We sought the biaxial strain in the (001) plane at which the mean nearest-neighbour distance of SrH2 (Pnma) reaches 2.4386 Å, within 0.0006 Å, using WC calculations in SIESTA. The accessible settings are restricted to -3.6, -2.4, -1.2 and 0 %.

The initial run at 0 % resulted in 2.4465 Å. So far the result is too high. It is known that stretching a crystal usually moves its atoms apart. The search therefore moves to -1.2 %. There the value is 2.4423 Å. A linear estimate from the last two runs places the target near -2.3 %. We used the nearest available setting, -2.4 %, and obtained 2.4386 Å. This lies within the tolerance of the target value. No further runs are needed.